For Ti2Si3C5 (R3m), I searched for the biaxial strain in the (0001) plane that gives a mean nearest-neighbour distance of 1.9315 Å within 0.0010 Å, using calculations with MACE-MPA-0 in MACE. The settings available to me were -1.5, 0, +1.5 and +3 %, and no others.

I started at +1.5 % and got 1.9534 Å.

The value so far was too high. Since stretching a crystal usually moves its atoms apart, I moved to 0 %, which gave 1.9451 Å.

From a linear estimate based on the last two runs, the target should be at about -2.5 %. I ran the closest available setting, -1.5 %, and got 1.9312 Å.

That is close enough to the target of 1.9315 Å, and the search ended after three runs.